## Worked example: searching films that contain nitrogen for a given band gap

The task is to find, among 12 films that contain nitrogen, a crystal whose band gap is 1.363 eV within 0.100 eV. Each candidate is computed in turn with PBEsol in the unnamed code. Earlier calculations give the following values of mean nearest-neighbour distance for the candidates.

| candidate | crystal structure | film | mean nearest-neighbour distance (Å) |
|---|---|---|---|
| Al5GaN6(10-10) | P31m | 4.7 Å | 1.829 |
| Ta2N(10-10) | P-31m | 9.1 Å | 2.091 |
| ScInN2(110) | P4/mmm | 6.8 Å | 2.225 |
| AlN(110) | zinc blende | 12.4 Å | 1.859 |
| ThN(001) | rock salt | 5.1 Å | 2.239 |
| ZrTi5N6(100) | C2/m | 12.8 Å | 2.075 |
| GaAgBrN(11-20) | R3m | 6.6 Å | 2.115 |
| ZrZnN2(11-20) | P3m1 | 9.8 Å | 1.963 |
| B2PN(11-20) | P3m1 | 8.6 Å | 1.626 |
| Y3AlN4(11-20) | R-3m | 6.7 Å | 2.087 |
| Al2B3SbN6(11-20) | – | 8 Å, Sb at the surface | 1.615 |
| Ba2ZnAsN(010) | P2_1/m | 6.2 Å | 2.229 |

Since earlier results for films that contain nitrogen show that a larger mean nearest-neighbour distance mostly comes with a smaller band gap, the mean nearest-neighbour distance serves as a guide.

We begin with ScInN2(110) and obtain 0.000 eV. To bring the value up, the next candidate has a smaller mean nearest-neighbour distance: ZrZnN2(11-20) (1.963 Å). It returns 2.165 eV. From a linear estimate, the target corresponds to a mean nearest-neighbour distance near 2.060 Å. The closest remaining crystal is ZrTi5N6(100), at 2.075 Å, and its result is 0.000 eV. Here the search ends without a result. By the rule that guided it and the outcome of the three runs, the wanted mean nearest-neighbour distance lies between 1.963 Å and 2.075 Å. Since none of the untried candidates falls in that interval, there is nothing left to compute. The closest value obtained was 2.165 eV, for ZrZnN2(11-20).